## Target maximum gap near the Fermi level in lithium-doped crystals that contain tellurium

Target: a maximum gap near the Fermi level of 0.408 eV, within 0.050 eV. Candidates: 10 lithium-doped crystals that contain tellurium. Method: PBEsol in VASP 6.6.1, one candidate at a time.

For each candidate, the change in volume per atom is known from earlier calculations. The table shows these values.

```
candidate    crystal structure                      defect  change in volume (%)
Cd5Te4S                    R3m  Li-doped, cell of 30 atoms                 -1.84
MgCdHgTe3                 P3m1  Li-doped, cell of 24 atoms                 -1.48
MgZnTe2                    R3m  Li-doped, cell of 28 atoms                  0.24
ZnCd2Te3                  P3m1  Li-doped, cell of 24 atoms                 -0.06
Pb2TeSe                   R-3m  Li-doped, cell of 28 atoms                 -2.22
SnPb3Te4                   R3m  Li-doped, cell of 32 atoms                 -1.13
GaAgTe2                  I-42d  Li-doped, cell of 32 atoms                 -0.46
CdTe               zinc blende  Li-doped, cell of 32 atoms                 -1.25
Mg3Te2Se                  Imm2  Li-doped, cell of 30 atoms                 -0.98
MgCd4Te2Se3                 Cm  Li-doped, cell of 30 atoms                 -1.45
```

The search relies on a rule for lithium-doped crystals that contain tellurium. From earlier results, those with a larger change in volume per atom mostly show a larger maximum gap near the Fermi level.

First candidate: Li-doped Cd5Te4S. Result: 0.277 eV. This is too low. So a crystal with a larger change in volume per atom is next: Li-doped MgCdHgTe3, with -1.48 %. It gives 0.420 eV. This crystal meets the target of 0.408 eV. The search ends here.